The aim of this search is to find which of 14 crystals of space group P3m1 that contain selenium has a mean nearest-neighbour distance of 2.822 Å, within 0.020 Å. The mean nearest-neighbour distance is calculated for one candidate at a time with rev-vdW-DF2 in VASP 6.6.1.

The mean atomic mass of each candidate is already known and is listed in the following table.

| candidate | mean atomic mass (u) |
|---|---|
| Pt2SnSe3S3 | 93.55 |
| TaMo3Te5Se3 | 111.98 |
| ReSnTe3Se | 127.78 |
| Bi4SeS | 157.83 |
| PtReSe4 | 116.20 |
| Ti4Te6SeS | 89.01 |
| ReWTeSe3 | 122.43 |
| MoSnTe3Se | 112.74 |
| Al2Ge2Se2S3 | 50.37 |
| Hf2PtSe4S2 | 103.56 |
| ReSnSeS3 | 80.01 |
| TiPd4Te6Se4 | 103.67 |
| In3GeSbSe7 | 90.97 |
| W2Sn2Te7Se | 131.44 |

Within crystals of space group P3m1 that contain selenium, earlier results suggest that the mean nearest-neighbour distance is mostly larger where the mean atomic mass is higher. The candidates are chosen with this in mind.

The search started from TaMo3Te5Se3, for which the calculated mean nearest-neighbour distance is 2.660 Å.

Since the value falls short of the target, the next candidate was chosen with a higher mean atomic mass. This is ReSnTe3Se, at 127.78 u, and the result was 2.808 Å.

This identifies the crystal sought, and no further candidates need to be examined.